# Finding the share of N replaced by As that gives ScAlIn4N6 (P3m1) the wanted density

The target is a density of 5.067 g/cm³ for ScAlIn4N6 (P3m1), within 0.030 g/cm³. I varied the share of N replaced by As and calculated each setting with PBEsol in the unnamed plane-wave code. At the moment the only settings I can compute are 0, 33.3, 66.7, 83.3 and 100 %.

I started at 100 %. That gives 4.990 g/cm³. Since the first run already used a setting at the end of the range, there was nowhere to go but back. Its value had been too low. I moved to 83.3 %. That run gives 5.115 g/cm³. The search ends without a match. The results for 83.3 % and 100 % bracket 5.067 g/cm³, and there is no setting between these two. Still, neither is close enough. I would report 83.3 %, which gives 5.115 g/cm³ and is the closer of the two. A linear estimate puts the crossing at about 90 %.